For Ga2In2AsP3 (Pm), at which biaxial strain in the (001) plane does the volume per atom come to 24.839 Å³ within 0.040 Å³? This is settled by SevenNet-l3i5 calculations in SevenNet. Worth bearing in mind that runs are limited to -0.75, 0, +0.75 and +1.5 %.

The first run, at 0 %, gives 24.294 Å³.

Because stretching a crystal usually gives it more volume, and the current value is too low, +1.5 % is the setting to try next. It gives 24.839 Å³. Inside the tolerance, so no further runs are needed. Two runs in all.